Sought here is a crystal among 17 crystals that contain magnesium with an effective electron mass of 0.41 mₑ, within 0.01 mₑ. Values come from r2SCAN in the unnamed plane-wave code, one candidate at a time.

From earlier calculations, each candidate has a known band gap:

\begin{tabular}{lrr}
\hline
candidate & structure & band gap (eV) \\
\hline
Ca2MgTeO6 & Fm-3m & 3.82 \\
Mg3ZnGe2O8 & R-3m & 3.18 \\
MgCd4Te4S & Cm & 1.35 \\
Ba2MgAs2 & Cmc2\_1 & 1.21 \\
Mg3Zn2O5 & C2/m & 3.54 \\
Ca3Mg3N4 & C2 & 1.20 \\
MgP2O6 & C2/m & 5.88 \\
MgZn2PbTe4 & P-4m2 & 1.06 \\
MgZnO2 & P-3m1 & 2.63 \\
Mg2CdHgTe4 & P3m1 & 0.96 \\
Mg2GaIn3O8 & R-3m & 2.67 \\
MgAg2SnS4 & I-42m & 0.97 \\
MgCdSi2As2P2 & P-4 & 1.66 \\
MgPb2TeO6 & Fm-3m & 3.36 \\
Mg3BeC2 & Pn-3m & 1.07 \\
Mg4CdHg5Te10 & C2 & 0.84 \\
MgGe2O5 & Cmcm & 3.25 \\
\hline
\end{tabular}

Among crystals that contain magnesium, earlier results show that a larger band gap mostly goes with a larger effective electron mass, and the choice follows this. Starting with Mg3Zn2O5 gives 0.31 mₑ. Below target, so the search moves to a larger band gap: Ca2MgTeO6 at 3.82 eV gives 0.41 mₑ. This crystal is the one sought, matching 0.41 mₑ. The search ends after two runs.